### Which of the crystals of space group P-3m1 has the band gap I want?

I look for a band gap of 4.271 eV, within 0.100 eV, among 11 crystals of space group P-3m1. The calculations are done with PBE in FLEUR MaX-R8.1, one crystal at a time. Before these calculations, the structures had been relaxed with another method, namely LDA. I already know the mean atomic mass of all candidates. Here it is:

| candidate | mean atomic mass (u) |
|---|---|
| TiMo3N4 | 49.0 |
| Ta3WN4 | 97.8 |
| Na3LiS4 | 25.5 |
| MgBe2As2 | 38.4 |
| Pb3SeS2 | 127.4 |
| Sc2VN3 | 30.5 |
| MgBe2P2 | 20.9 |
| Tl2PdSi2 | 114.3 |
| MgBe2N2 | 14.1 |
| Al5InN6 | 27.8 |
| Ta3SiGe2 | 119.4 |

I rely on a pattern seen earlier for crystals of space group P-3m1: those with a higher mean atomic mass mostly show a smaller band gap.

1. For Ta3SiGe2, the first candidate, I find 0.000 eV.
2. The value falls short, so I look for a lower mean atomic mass and pick MgBe2N2, at 14.1 u. Its result is 4.212 eV.

That meets the target 4.271 eV within the tolerance, so the search ends with this crystal.